### On the choice of number of layers for a specified electron affinity in BN (Fmm2)

For BN (Fmm2), the number of layers is sought at which the electron affinity equals 1.71 eV within a tolerance of 0.04 eV. The calculations use r2SCAN in VASP. Structural relaxation preceded the calculations and was carried out with rev-vdW-DF2. At settings other than 1, 2, 3 and 4 layers, no runs could be done.

The first run, at 3 layers, gives 1.55 eV.

This value is too low. Since a single run does not indicate in which direction to proceed, a second run is made at 4 layers. It gives 1.68 eV.

The result therefore agrees with the target of 1.71 eV within the tolerance, and no further run is needed.